Using PBE in Quantum ESPRESSO 7.5, we look through 10 crystals that contain zirconium one by one for a band gap of 3.53 eV, within 0.10 eV.

The table below lists the mean nearest-neighbour distance for each candidate, taken from earlier calculations.

```
candidate,structure,mean nearest-neighbour distance (Å)
RbZr2BiO6,P4/mmm,2.24
BaCaZr2O6,I-42m,2.22
Zr2CN,P4/mmm,2.32
ZrVMnOs,F-43m,2.68
Ca3ZrAs2C,P-6m2,2.64
ZrNb2Ru2N5,Imm2,2.16
BaSrZr2O6,Pmma,2.26
ScZr2Al,Heusler,3.01
LaYZr2O7,Imma,2.15
ZrSiO4,P2/c,1.82
```

The choice is guided by earlier results for crystals that contain zirconium, in which candidates with a larger mean nearest-neighbour distance mostly have a smaller band gap. A first calculation, for Ca3ZrAs2C, yields a band gap of 0.00 eV. Since the value is too low, a crystal with a smaller mean nearest-neighbour distance comes next. That is ZrSiO4, at 1.82 Å, and it yields 3.49 eV. That makes this the crystal we were after, and the search is complete.